Which of 11 crystals of space group Pc has a formation energy of -1.3699 eV/atom, within 0.1000 eV/atom? Candidates are run in turn with r2SCAN in VASP. The candidates and their mean nearest-neighbour distances, as obtained in earlier calculations, are listed here.

<table>
<tr><th>candidate</th><th>mean nearest-neighbour distance (Å)</th></tr>
<tr><td>ScIn3O6</td><td>2.1206</td></tr>
<tr><td>MgAs3P</td><td>2.4014</td></tr>
<tr><td>ZrSnS4</td><td>2.5543</td></tr>
<tr><td>HfVO4</td><td>1.8954</td></tr>
<tr><td>MgZnCl4</td><td>2.2841</td></tr>
<tr><td>ZnAg2SiS4</td><td>2.2553</td></tr>
<tr><td>Cu3AsSe4</td><td>2.3803</td></tr>
<tr><td>TaNbN2</td><td>2.2138</td></tr>
<tr><td>Zn2SiGeAs4</td><td>2.3892</td></tr>
<tr><td>HfTiO4</td><td>1.9219</td></tr>
<tr><td>LuTaO4</td><td>1.9581</td></tr>
</table>

Guiding rule, from earlier results for crystals of space group Pc: the mean nearest-neighbour distance and the formation energy mostly rise together, so a larger mean nearest-neighbour distance points to a higher formation energy. First candidate: MgAs3P. Calculated formation energy: -0.3108 eV/atom. This is too high, so a crystal with a smaller mean nearest-neighbour distance is next: TaNbN2, with 2.2138 Å. It gives -1.3326 eV/atom. That matches the target of -1.3699 eV/atom, so this crystal is the one sought. The search is complete after two runs.